The volume per atom of AlCuO2 (P6_3/mmc) should come to 9.810 Å³, within 0.030 Å³. The question is which biaxial strain in the (0001) plane achieves this, and PET-OMat-S calculations in UPET settle it. The calculations could be run only at -3.6, -2.4, -1.2 and 0 %.

At 0 %, the first calculation yields 10.199 Å³. The value stands too high at this point. Because stretching a crystal usually gives it more volume, the right move is clear. The search goes to -2.4 %. There it finds 9.793 Å³. That is within the tolerance, so the search ends here.